The maximum zone-centre phonon frequency without LO shift of 10 crystals of space group Cmmm that contain oxygen is calculated one by one with PBE in Quantum ESPRESSO until one comes to 843.4 cm⁻¹ within 6.0 cm⁻¹. Earlier calculations provide the bulk modulus for all candidates, as shown here.

```
candidate  bulk modulus (GPa)
TiGeO4                    205
GeSnO4                    188
SnSiO4                    221
SiGeO4                    239
ScTaO4                    188
BiVO4                     151
GePbO4                    154
HfSnO4                    193
TiSiO4                    235
HfGeO4                    206
```

Within crystals of space group Cmmm that contain oxygen, earlier data link a higher bulk modulus with a higher maximum zone-centre phonon frequency without LO shift in most cases. This guides the choice, and the rule is not applied beyond crystals of space group Cmmm that contain oxygen.

First candidate: TiSiO4, giving 827.6 cm⁻¹.

The result falls short of the target. Next is SiGeO4, whose bulk modulus is higher at 239 GPa, and it gives 847.4 cm⁻¹.

This crystal is the one sought, and the search ends after two runs.